The task is to find the biaxial strain in the (001) plane at which MnCdPI (Cm) has a density of 5.91 g/cm³, within 0.02 g/cm³, using LDA in CP2K. Calculations are available only at the following settings: -2, -1, 0, +1 and +2 %.

Starting at 0 %, the value comes out as 5.74 g/cm³. Because stretching a crystal usually lowers its density and the value so far is too low, −1 % is the setting to try next. It gives 5.82 g/cm³. The last two runs, joined by a straight line, meet the target at about −2.1 %. The run at −2 %, the nearest available, gives 5.91 g/cm³. The target of 5.91 g/cm³ is thus met within the tolerance, and the search stops here.